The strain along [1-100] under uniaxial stress at which the density of EuIn2As2 (P6_3/mmc) comes to 6.591 g/cm³, within 0.004 g/cm³, is sought. Calculations were performed with PBEsol in the unnamed code. No settings other than -1, 0, +1 and +2 % were considered in the calculations.

First, a run at 0 % is performed, giving 6.567 g/cm³.

The next run used -1 %, which gave 6.593 g/cm³. This setting was chosen on the side indicated by physics, since stretching a crystal usually lowers its density and the preceding value was too low.

The deviation from the target is within the tolerance. The search was therefore closed.

From an interpolation between the runs, exactly 6.591 g/cm³ is expected at about -0.92 %.